Using PBE in GPAW 26.7.0, I look for the pressure at which the mean nearest-neighbour distance of AlGaIn2S6 (P-6m2) equals 2.463 Å, within 0.001 Å. Keep in mind that the calculations cover just 0, 0.5, 1 and 1.5 GPa. Values in between were not computed.

I begin with 1.5 GPa, which yields 2.447 Å. With the value too low, I look at what we know: pressure usually brings the atoms closer together. This points me to 1 GPa, and that run gives 2.452 Å. I fit a straight line to the last two runs and read off about -0.10 GPa. The run at 0 GPa, the nearest available setting, gives 2.463 Å. Close enough: the search finishes here, after three runs in total.